# Screening crystals that contain oxygen by volume per atom

Our target is a volume per atom of 13.6 Å³, with a tolerance of 0.5 Å³, somewhere among 11 crystals that contain oxygen. We calculate the candidates one by one with r2SCAN+rVV10 in VASP 6.6.1.

The table below lists the mean atomic mass of each candidate, which is already known.

```
candidate	structure	mean atomic mass (u)
HfO2	fluorite	70.16
CuO	WC type	39.77
SrO	P6_3/mmc	51.81
LaTlO2	P4/nmm	93.82
Li2O	antifluorite	9.96
BaZrO3	cubic perovskite	55.31
Al2O3	Pnnm	20.39
SrO	NiAs type	51.81
TiO	NiAs type	31.93
SnO2	rutile	50.24
LiH3O2	P-3m1	6.99
```

The search is guided by a trend seen in earlier results for crystals that contain oxygen. Those with a higher mean atomic mass mostly also have a larger volume per atom. The search begins with Li2O, whose volume per atom is 7.9 Å³. Too low, so we choose a higher mean atomic mass. The next candidate is CuO (39.77 u), which gives 9.2 Å³. The target lies above this result, so the search continues with HfO2, which has a higher mean atomic mass of 70.16 u. It yields 10.6 Å³. Since the value is too low, we pick LaTlO2, whose mean atomic mass is higher at 93.82 u. The calculation gives 19.3 Å³. The search ends here without a match. Judging from the results so far and the rule that guided the search, the crystal we want should have a mean atomic mass between 70.16 u and 93.82 u, but none of the untried candidates falls in that range. The closest result was that of HfO2, at 10.6 Å³.